We look for the strain along [001] under uniaxial stress at which BaSrHfTiO6 (Pmmm) has a volume per atom of 13.057 Å³. A difference of 0.009 Å³ is allowed. The runs use PBEsol in the unnamed code. The available settings are -3, -2, -1 and 0 %. Runs at any other setting are not possible.

We begin with 0 % and obtain 13.117 Å³. From physics we know that stretching a crystal usually gives it more volume. The current value is too high, so we move to -1 %. The result is 13.052 Å³. The result lies within the tolerance of the target value. We stop. To hit 13.057 Å³ exactly, the setting would be about -0.92 %, interpolated between the runs.